Here the question is which of 12 crystals of three elements has a minimum direct gap of 0.58 eV, within 0.10 eV. To answer it, I calculate the minimum direct gap with PBE in VASP, one crystal at a time. I start from the mean nearest-neighbour distance of each candidate, known from earlier calculations:

\begin{tabular}{lr}
\hline
candidate & mean nearest-neighbour distance (Å) \\
\hline
BeSO4 (F-43m) & 1.490 \\
Sr4Nb2O9 (P-3m1) & 2.135 \\
AlGa3O6 (R3) & 1.927 \\
ScAgF4 (R-3m) & 2.177 \\
MgZn3S4 (P3m1) & 2.369 \\
Rb2Pd3S4 (Fddd) & 2.644 \\
YTaO4 (I-4m2) & 2.028 \\
GaIn3P4 (P-43m) & 2.477 \\
K5AgTe3 (P-62m) & 3.177 \\
Y2TiO5 (Cmcm) & 2.041 \\
ZnSnP2 (I-42d) & 2.438 \\
K5CuS3 (P-62m) & 2.798 \\
\hline
\end{tabular}

For crystals of three elements, earlier results suggest that the minimum direct gap is mostly smaller where the mean nearest-neighbour distance is larger. I let this guide the search.

For Rb2Pd3S4, the first crystal I calculate, the result is 1.36 eV. Since the value is too high, I choose a crystal with a larger mean nearest-neighbour distance, namely K5CuS3 at 2.798 Å. Its result is 0.59 eV. This is the crystal I was looking for, so the search ends here.